We search 9 point defects in crystals that contain iodine for a defect formation energy of -1.21 eV, with a tolerance of 0.10 eV, calculating one candidate at a time with rev-vdW-DF2 in VASP 6.6.1.

The table below lists the maximum shift of a host atom of every candidate, taken from earlier calculations.

| candidate | crystal structure | defect | max. shift of a host atom (Å) |
|---|---|---|---|
| SbSI | Pnma | S vacancy, cell of 23 atoms | 0.46 |
| BiSI | Pnma | Bi vacancy, cell of 23 atoms | 2.19 |
| Ge3I4Br2 | P-3m1 | I vacancy (site 2 of 2), cell of 35 atoms | 0.25 |
| MoAsI | P6_3mc | I-on-As antisite, cell of 24 atoms | 0.25 |
| Mg3ICl5 | P31m | Mg-on-Cl antisite (site 1 of 2), cell of 27 atoms | 0.47 |
| FeI3 | P6_3/mcm | Fe vacancy, cell of 23 atoms | 0.23 |
| BiI | C2/m | I vacancy (site 2 of 2), cell of 23 atoms | 0.37 |
| FeI2 | CdI2 type | Fe vacancy, cell of 23 atoms | 0.06 |
| NiIBr | R3m | I interstitial, cell of 25 atoms | 2.70 |

Previous work on point defects in crystals that contain iodine shows that a larger maximum shift of a host atom mostly comes with a higher defect formation energy, which gives us a sensible order in which to try the candidates.

We start with the I vacancy in Ge3I4Br2. Its defect formation energy is calculated to be 2.58 eV. To bring the value down, we pick a crystal with a smaller maximum shift of a host atom: the Fe vacancy in FeI2, at 0.06 Å. This gives -1.17 eV. This crystal meets the requirement, so no further candidates need to be checked.